### Tuning the mean nearest-neighbour distance of Ni2Ge (Pnma) by biaxial strain in the (100) plane

Ni2Ge (Pnma): which biaxial strain in the (100) plane gives a mean nearest-neighbour distance of 2.3968 Å, to within 0.0010 Å? Calculations with PBE in VASP should answer this. The available settings are -1, -0.5, 0, +0.5 and +1 %. No runs are possible between or beyond them.

Starting at 0 % gives 2.3930 Å. As the value is too low and stretching a crystal usually moves its atoms apart, the search moves to +0.5 %. This gives 2.3990 Å. Between 0 % and +0.5 % there is no further setting, and the target of 2.3968 Å sits between them. Neither result is within tolerance. Nearest: +0.5 %, giving 2.3990 Å. Interpolating linearly gives about +0.32 %.